### Tuning the minimum direct gap of La2MgO4 (I4/mmm) by biaxial strain in the (001) plane

The aim is to find the biaxial strain in the (001) plane at which the minimum direct gap of La2MgO4 (I4/mmm) reaches 2.775 eV, within 0.008 eV. Calculations with PBE in SIESTA 5.4.2 answer this. Runs were possible only at the settings -0.8, 0, +0.8 and +1.6 %.

We begin at 0 %. The result is 2.666 eV.

This is too low. One run does not show which direction to go, so a second run is made at +1.6 %. It gives 2.772 eV.

The tolerance is met, and the search stops after two runs.